## BaTiO3 (I4/m): minimum direct gap against biaxial strain in the (001) plane

Which biaxial strain in the (001) plane brings the minimum direct gap of BaTiO3 (I4/m) to 3.046 eV, within 0.009 eV? r2SCAN calculations in VASP give the answer. Runs are possible only at -2, -1, 0, +1 and +2 %.

The first run, at −2 %, gives 3.073 eV.

Because the first run already sits at the end of the available range and its result is too high, the search continues on the one remaining side with −1 %, which yields 3.029 eV.

The target of 3.046 eV falls between the results for −2 % and −1 %, and neither is close enough. The best available is −1 %, with 3.029 eV. Interpolating linearly between the two gives about −1.4 %.